The aim is to find the pressure at which the lattice parameter c of RhIrO4 (Cmmm) reaches 3.1179 Å, to within 0.0010 Å. Calculations with r2SCAN in the unnamed plane-wave code are used for this. Runs can be performed only at 0, 4, 8, 12 and 16 GPa.

Starting at 0 GPa gives 3.1254 Å. Because pressure usually shortens the lattice parameters, a value that is too high points towards 8 GPa. That setting yields 3.1099 Å.

From the last two runs, a linear estimate places the target at roughly 3.9 GPa. The run at 4 GPa, the nearest setting, yields 3.1174 Å. This is within the tolerance, so the search ends.